Which of 10 films that contain phosphorus has an ionisation energy of 6.138 eV, within 0.020 eV, is examined here with LDA in CP2K, the ionisation energy being calculated for one candidate at a time. The calculations were carried out on structures that had already been relaxed with PBEsol.

Earlier calculations provide the band gap for each candidate, as summarized below.

| candidate | crystal structure | film | band gap (eV) |
|---|---|---|---|
| In2PN(11-20) | P3m1 | 3.8 Å | 1.55 |
| Al2Ga2InP5(100) | I-4m2 | 3.9 Å | 1.66 |
| BPC2(110) | – | 11 Å, B at the surface | 0.40 |
| Al4GaP5(100) | Imm2 | 3.9 Å | 2.15 |
| AlGaPN(11-20) | P3m1 | 5.2 Å | 1.11 |
| Ga4SbAsP2(010) | Cm | 8.0 Å | 0.90 |
| GaP(110) | zinc blende | 21.1 Å | 0.94 |
| B2PN(11-20) | P3m1 | 7.2 Å | 0.97 |
| In3SbP2(100) | I-4m2 | 8.6 Å | 0.62 |
| AlIn2Sb2P(010) | Cm | 8.8 Å | 0.97 |

Earlier results indicate that, within films that contain phosphorus, the ionisation energy mostly rises with the band gap: those with a larger band gap have a higher ionisation energy. The search was directed on this basis. The search is begun with AlGaPN(11-20), giving 5.558 eV. The result lies below the target. Accordingly, Al4GaP5(100), whose band gap of 2.15 eV is larger, is calculated next and gives 6.131 eV. This crystal is therefore the one that was sought, and the search was concluded after two runs.